Screening crystals that contain tungsten for a target density

The task is to find, among 10 crystals that contain tungsten, a crystal whose density is 12.47 g/cm³ to within 0.20 g/cm³. Each candidate is calculated in turn with PBE, using the unnamed plane-wave code. The mean atomic mass of every candidate is known in advance and is given in the following table.

| candidate | structure | mean atomic mass (u) |
|---|---|---|
| Cr2W | cubic Laves | 95.94 |
| WSb2 | fluorite | 142.45 |
| WSe3 | I4/mmm | 105.19 |
| Li2W | P4/nmm | 65.91 |
| Nb2WSe5 | P3m1 | 95.56 |
| W3Ge | Cu3Au type | 156.04 |
| Ti2W | P-6m2 | 93.19 |
| WMo2Ge6 | Fmmm | 90.17 |
| BaW2 | cubic Laves | 168.34 |
| WCl | P4/mmm | 109.65 |

We can guide the search with a trend seen in earlier results for crystals that contain tungsten: where the mean atomic mass is higher, the density is mostly higher as well.

Our first choice is WMo2Ge6. Its density is 9.72 g/cm³. That falls short of the target, so we move to WCl, which has a higher mean atomic mass of 109.65 u. The calculation gives 9.89 g/cm³. Too low. A crystal with a higher mean atomic mass should bring us closer, so we try WSb2 with 142.45 u, which gives 9.77 g/cm³. The rule of thumb fails for WSb2, whose result lies further from the target than before. The mean atomic mass alone does not settle the matter, and we carry on. Because the value is below the target, we look for a higher mean atomic mass and take BaW2 (168.34 u). Its result is 12.51 g/cm³. This crystal is therefore the one we were looking for, and the search ends here.